Goal: find the biaxial strain in the (0001) plane at which the minimum direct gap of MoTeSe (P-6m2) reaches 0.47 eV, within 0.02 eV. Calculations with rSCAN in GPAW are used to answer this. Before these calculations, all crystal structures had been relaxed with rev-vdW-DF2. Only -2, -1, 0, +1 and +2 % are available as settings for the runs.

First run at +2 %: 0.37 eV. With the starting run at the edge of the range and its value too low, all remaining candidates lie on one side. Result for +1 %: 0.46 eV. Close enough to 0.47 eV. Done after two runs.